The aim is to locate the share of As replaced by P for which the band gap of Al4SbAs3 (Cm) comes to 0.968 eV within 0.005 eV, using PBE in GPAW 26.7.0. Only 0, 33.3, 66.7 and 100 % are available as settings for the runs.

A first calculation at 100 % comes out at 0.762 eV. The first run used the setting at the very end of the range, and its result was too low, so the search continued with the settings on the only side left, beginning with 66.7 %. It gave 0.898 eV. Continuing in the same direction to 33.3 %, since the previous step did not go far enough, gives 0.954 eV. Since the value moved the right way but fell short, 0 % comes next and gives 0.967 eV. The result is within the tolerance, which ends the search after four runs.